Screening crystals that contain copper for a target band gap

Which of the 10 crystals that contain copper reaches a band gap of 0.827 eV, within 0.060 eV? To answer this, mBJ calculations in VASP are run for one candidate at a time. Structures used here come from an earlier relaxation with HSE06. Already known for all candidates, the mean atomic mass is listed below.

\begin{tabular}{lr}
\hline
candidate & mean atomic mass (u) \\
\hline
AlCuO2 (R-3m) & 30.63 \\
Cu2SiS3 (Cc) & 41.89 \\
Cu2GePbSe2S2 (C2) & 78.62 \\
CuScO2 (R-3m) & 35.12 \\
ZnCu2GeSe4 (I-4) & 72.62 \\
MgMnCu4Si2S8 (Pm) & 40.38 \\
BaCu2O2 (I4\_1/amd) & 59.28 \\
MgCu2SiS4 (Pmn2\_1) & 38.47 \\
AlCuO2 (P6\_3/mmc) & 30.63 \\
CdCu2GeSe4 (I-4) & 78.50 \\
\hline
\end{tabular}

In earlier results for crystals that contain copper, the band gap is mostly smaller where the mean atomic mass is higher. This is used to choose the next candidate. For AlCuO2 (P6_3/mmc), the first candidate, the band gap comes out as 2.183 eV. This is too high, so a crystal with a higher mean atomic mass is next: ZnCu2GeSe4, with 72.62 u. It gives 0.753 eV. This is too low, so a crystal with a lower mean atomic mass is next: BaCu2O2, with 59.28 u. It gives 1.628 eV. No remaining candidate has a mean atomic mass between 59.28 u and 72.62 u, which is where the results so far and the guiding rule put the wanted crystal. The search therefore ends without finding it. The nearest value was 0.753 eV, obtained for ZnCu2GeSe4.